## Setting the mean nearest-neighbour distance of Zr3Fe4Sb2 (P-62m) through control of strain along [11-20] under uniaxial stress

At which strain along [11-20] under uniaxial stress the mean nearest-neighbour distance of Zr3Fe4Sb2 (P-62m) reaches 2.5099 Å, within 0.0004 Å, is determined below by a series of PBE calculations in CP2K. The available runs are restricted to the settings 0, +1.5, +3 and +4.5 %.

The initial run is made at 0 % and gives 2.5124 Å.

Because the initial run was made at the extreme setting and its value was too high, the search could continue in one direction only. At +1.5 % the value is 2.5097 Å. This lies within the tolerance, and the search is complete after two runs.